Which of the crystals that contain silicon has the wanted Young's modulus

This entry looks for a Young's modulus of 272.4 GPa, to within 9.0 GPa, among 10 crystals that contain silicon, calculating one candidate at a time with PET-MAD-S 1.6 in UPET 0.3.1. Earlier calculations already give the formation energy of every candidate, listed below.

```
candidate     structure  formation energy (eV/atom)
AlAg12SiSb2        Fmm2                       0.088
HgSiSbAs     I2_12_12_1                       0.055
HfTiTaVSi8           Cm                      -0.416
Si3Ge4Sn3            Cm                       0.089
TaReSi4            C2/m                      -0.353
TiNb2Si2         P4/mbm                      -0.804
Hf2V2Si3Ge           Pm                      -0.527
CaCd3Si          P4/nmm                      -0.132
Zr3TaSi2Ge2          Pm                      -0.753
Si2Sn              Imma                       0.145
```

Previous data on crystals that contain silicon link a higher formation energy to a lower Young's modulus in most cases, and that steers which candidate comes next. Starting with AlAg12SiSb2, the result is 58.3 GPa. Too low. Next is Hf2V2Si3Ge, which has a lower formation energy (-0.527 eV/atom), giving 224.3 GPa. A linear estimate from the last two results places the target near a formation energy of -0.705 eV/atom. The closest remaining candidate is Zr3TaSi2Ge2 (-0.753 eV/atom), which gives 200.1 GPa. So the rule of thumb fails for Zr3TaSi2Ge2, whose result moved away from the target. Other factors besides formation energy are at work, and the search continues. With the value too low, TiNb2Si2 comes next for its lower formation energy of -0.804 eV/atom, and it gives 271.5 GPa. After four runs, TiNb2Si2 hits the target of 272.4 GPa with 271.5 GPa.